Searching crystals that contain nitrogen for a wanted band gap

Among 11 crystals that contain nitrogen, we looked for one with a band gap of 7.235 eV, within 0.200 eV. The band gap was calculated with PBEsol0 in PySCF 2.15.1, candidate by candidate. A prior relaxation with PBE supplied the crystal structures.

We already had the mean atomic mass of all candidates. Here it is.

| candidate | structure | mean atomic mass (u) |
|---|---|---|
| GaN | zinc blende | 42 |
| AlN | wurtzite | 20 |
| GaN | wurtzite | 42 |
| AlBN2 | P3m1 | 16 |
| AlN | zinc blende | 20 |
| GaAlN2 | P3m1 | 31 |
| Al2PN | Pmc2_1 | 25 |
| Sc3InN4 | P-43m | 38 |
| BN | wurtzite | 12 |
| InN | zinc blende | 64 |
| InAlN2 | P-4m2 | 42 |

For crystals that contain nitrogen, earlier data linked mean atomic mass and band gap. A higher mean atomic mass mostly came with a smaller band gap. That guided which candidate we tried.

1. The search began with AlN (wurtzite), which gave 6.072 eV.
2. Too low. The next candidate needed a lower mean atomic mass. BN had 12 u and gave 7.269 eV.

This was the crystal we were looking for. The search stopped.